Screening crystals that contain indium by minimum optical phonon frequency

This section looks for a minimum optical phonon frequency of 55.5 cm⁻¹ among 10 crystals that contain indium, with a tolerance of 2.0 cm⁻¹. Calculations use PET-OMAD-S in UPET 0.3.1 and are done one by one. For each candidate, the bulk modulus from earlier calculations is shown in the table.

| candidate | bulk modulus (GPa) |
|---|---|
| Sc2InN3 (P3m1) | 138.7 |
| Sc3GaInN5 (R3m) | 195.9 |
| In4BP5 (Cm) | 73.5 |
| In2Bi3Sb (P-6m2) | 42.9 |
| Ga4In3As7 (R3m) | 57.7 |
| GaIn3As4 (P-4m2) | 53.5 |
| GaInTeS (Pmn2_1) | 28.8 |
| InAlN2 (R-3m) | 199.6 |
| In2Au2Te3S (C2) | 37.2 |
| In4SbP3 (I-42m) | 57.1 |

Earlier data on crystals that contain indium show a trend. A higher bulk modulus mostly comes with a higher minimum optical phonon frequency.

First candidate: In2Au2Te3S. Result: 20.6 cm⁻¹. This is too low. A crystal with a higher bulk modulus is next: In4BP5, with 73.5 GPa. It gives 53.8 cm⁻¹. This crystal matches the target. No further candidates are needed.